The question considered here is which of 13 crystals of space group Cm reaches an effective hole mass of 1.942 mₑ to within 0.100 mₑ. Calculations in GPAW 26.7.0 with r2SCAN address it, candidate by candidate. Earlier calculations provide the band gap for every candidate. These values are collected below.

```
candidate      band gap (eV)
ZrSi2GeO8                4.4
In5AsP4                  0.8
In2B3P2N3                0.9
Al4In2SbAs3P2            1.3
Nb2O5                    3.0
ZnCd3TeSe2S              1.0
CdHgPbTe2Se              0.9
ZrSnPb2O6                3.0
AlGa4InSb6               0.3
Zn3CdO4                  0.7
Ta3NbN4O4                2.4
Hg2PbTe2Se               0.7
Sc2AlInO6                4.2
```

In selecting candidates, use is made of the observation, based on earlier results for crystals of space group Cm, that a larger band gap is mostly associated with a larger effective hole mass.

1. For ZrSi2GeO8, the first crystal considered, the effective hole mass comes out as 2.575 mₑ.
2. Since the result exceeds the target, the next candidate is chosen with a smaller band gap. This is Nb2O5, with a band gap of 3.0 eV, and its calculation yields 1.976 mₑ.

As this value is within the tolerance of the target, the search is concluded, and this crystal is the one sought.